The task is to find the pressure at which Zr4GeO10 (I4/mmm) has a density of 6.45 g/cm³, to within 0.02 g/cm³. Calculations with PBEsol, run in VASP 6.6.1, are used for this. The setting can take only the values 0, 4, 8, 12 and 16 GPa, and each run uses one of these.

A first calculation at 4 GPa gives 6.36 g/cm³. So far the value is too low. It is known that pressure raises the density. The search therefore moves to 12 GPa, with the result 6.55 g/cm³. A straight line through the last two points puts the target near 7.8 GPa. We run at 8 GPa, the nearest available setting, and obtain 6.46 g/cm³. This agrees with the target of 6.45 g/cm³ to within the tolerance, which ends the search after three runs.